Searching among crystals that contain arsenic for a given minimum direct gap

The task is to find which of 10 crystals that contain arsenic has a minimum direct gap of 1.129 eV, within 0.050 eV. The minimum direct gap is calculated with PBEsol+D3(BJ) in SIESTA 5.4.2, one candidate at a time. A word on the structures: they were relaxed with PBE before the calculations reported here.

What we know in advance is the mean atomic mass of each candidate, shown in the table below.

| candidate | structure | mean atomic mass (u) |
|---|---|---|
| AlInAs2 | R3m | 72.91 |
| AlAs | zinc blende | 50.95 |
| Al3GaInAs5 | R3m | 64.01 |
| MgSnAs2 | I-42d | 73.21 |
| Al2Ga2AsP3 | Fmm2 | 45.16 |
| GaInAsP | Pmn2_1 | 72.61 |
| GaInAsP | R3m | 72.61 |
| Al3Ga3As2P4 | Pmm2 | 46.99 |
| Al3GaAs3P | Cm | 50.80 |
| B2SbAs | P3m1 | 54.58 |

The choice is guided by what earlier results show for crystals that contain arsenic: a higher mean atomic mass usually comes with a smaller minimum direct gap.

1. The first candidate is AlInAs2, whose minimum direct gap comes out as 0.438 eV.
2. To bring the value up, we move to a lower mean atomic mass and take Al3GaInAs5, at 64.01 u. The calculation gives 0.340 eV.
3. With Al3GaInAs5 the value moved the wrong way. The mean atomic mass guides the search, but it does not decide everything, and we carry on. To bring the value up, we move to a lower mean atomic mass and take Al3GaAs3P, at 50.80 u. The calculation gives 1.437 eV.
4. Joining the last two results by a straight line, we expect the target at a mean atomic mass of about 54.51 u. Among those left, B2SbAs (54.58 u) is nearest and gives 1.132 eV.

This crystal is therefore the one we were looking for.